The band gap of films that contain aluminium: a search for a target value

We seek, among 9 films that contain aluminium, a crystal with a band gap of 0.4 eV. A deviation of 0.1 eV is accepted. Each candidate is calculated separately with PBEsol, using the unnamed code.

We begin with known results. Earlier calculations provide the mean nearest-neighbour distance of each candidate, as listed below.

| candidate | crystal structure | film | mean nearest-neighbour distance (Å) |
|---|---|---|---|
| Sc4AlN5(100) | I4/m | 13.9 Å | 2.095 |
| AlInCO(11-20) | P3m1 | 6.9 Å | 1.917 |
| AlPd(110) | P2_13 | 3.4 Å | 2.443 |
| Al3GaO6(11-20) | R-3 | 9.8 Å | 1.815 |
| AlWO4(110) | C2/m | 14.5 Å | 1.874 |
| Al2Pt(311) | antifluorite | 3.6 Å | 2.412 |
| AlGaPN(11-20) | R3m | 6.9 Å | 1.921 |
| TiTaAl4(010) | Amm2 | 5.8 Å | 2.737 |
| AlGaSbP(11-20) | R3m | 4.2 Å | 2.381 |

We draw on earlier results for films that contain aluminium. In these, a larger mean nearest-neighbour distance usually comes with a smaller band gap. The search is guided accordingly.

The first candidate is AlWO4(110). Its band gap comes out as 0.8 eV. The result lies above the target. We therefore turn to a crystal with a larger mean nearest-neighbour distance: AlGaPN(11-20), at 1.921 Å. Its value is 0.6 eV. This is too high. The next candidate should have a larger mean nearest-neighbour distance. We take Sc4AlN5(100), with a mean nearest-neighbour distance of 2.095 Å. It gives 0.4 eV. With this result the target is met. The search ends here.